To find which of 16 crystals of four elements has a minimum direct gap of 2.230 eV within 0.200 eV, we run r2SCAN calculations in VASP, one candidate at a time. The geometries were taken from an earlier relaxation carried out with PBEsol. The candidates and their known mean atomic mass are as follows.

```
candidate	structure	mean atomic mass (u)
Ge2SnTe2Se	Cm	99.69
Sc2SnPbO6	R3	51.18
HfTiPb2O6	I4mm	73.68
NaLiNb2O6	R3	31.17
Hf3TeSe4S	Cm	112.33
Sr2TaInO6	Fm-3m	56.70
Cd2PbSeS2	P3m1	95.85
RbKNb2O6	Amm2	40.64
GaInHgSe4	Aem2	100.15
Mg3TeSeS	P3m1	51.92
LaYHf2O7	Imma	63.34
ZrSnPb2O6	Pmm2	72.03
HfAl2PbO6	I-42m	53.56
AlGa2As2P	I-4m2	57.87
BiSbTe2S	Pm	123.60
Lu2AlGaO6	Cm	54.26
```

Among crystals of four elements, earlier results indicate that the mean atomic mass and the minimum direct gap tend to move in opposite directions. This is used to guide the choice.

Starting with NaLiNb2O6, the calculation gives 3.580 eV. The last result is too high, which points to a crystal with a higher mean atomic mass. For AlGa2As2P, with 57.87 u, we get 1.825 eV. From a linear estimate based on the last two results, the target lies at a mean atomic mass of about 51.71 u. Among those left, Mg3TeSeS is nearest (51.92 u) and gives 2.038 eV. So this crystal is the one sought, found in three runs.